# The strain along [100] under uniaxial stress at which Si2N2O (Cmc2_1) reaches the wanted volume per atom

The aim was a volume per atom of 11.667 Å³ for Si2N2O (Cmc2_1), within 0.020 Å³, by adjusting the strain along [100] under uniaxial stress. All runs were PET-MAD-S 1.6+D3(BJ) calculations in UPET 0.3.1. The set-up only allows runs at -2.4, -1.2, 0, +1.2 and +2.4 %, so I can't check any intermediate values.

I started at 0 %, which gave 11.764 Å³. So far the value had come out too high. As stretching a crystal usually gives it more volume, the sensible next step was -2.4 %, and that run gave 11.576 Å³. A straight line through the last two runs reaches the target at about -1.2 %. The nearest available setting is -1.2 %, which gave 11.674 Å³. That falls within the tolerance, so no further runs were needed.

For reference, here are all the runs described above, in the order I did them.

<table>
<tr><th>strain (%)</th><th>volume per atom (Å³)</th></tr>
<tr><td>0</td><td>11.764</td></tr>
<tr><td>-2.4</td><td>11.576</td></tr>
<tr><td>-1.2</td><td>11.674</td></tr>
</table>